# Searching crystals that contain germanium for a chosen formation energy

Which of 12 crystals that contain germanium has a formation energy of 0.37 eV/atom, within 0.04 eV/atom? We answer this by calculating the formation energy with PBEsol in VASP, one candidate after the other.

The following table gives the volume per atom for each candidate, as obtained in earlier calculations.

```
candidate              volume per atom (Å³)
LiTlGe (half-Heusler)                 22.11
Si2GeSnO8 (I-4m2)                     10.01
Ti4Ge3C (P-43m)                       20.18
Si4GeC (Pm)                           16.21
Zr2Nb2Si3Ge (Pm)                      16.83
ZrSiGe2 (R3m)                         24.26
Hf2SiGe3N8 (R-3m)                     10.75
Si14GeSn (Amm2)                       20.96
GeSn5C2 (R3m)                         21.69
Pt4SiGe3 (Pm)                         15.86
ZnBeGe2N4 (I-4)                       10.22
LiTlGe (P6_3mc)                       21.67
```

For crystals that contain germanium, earlier results suggest that the formation energy is mostly higher when the volume per atom is larger. The choice of candidates follows this trend.

For the first candidate, ZnBeGe2N4, the calculation gives -0.53 eV/atom. The result is below the target. We move to a crystal with a larger volume per atom, Si4GeC at 16.21 Å³, and obtain 0.36 eV/atom. That settles it after two runs: this crystal is the one we were looking for.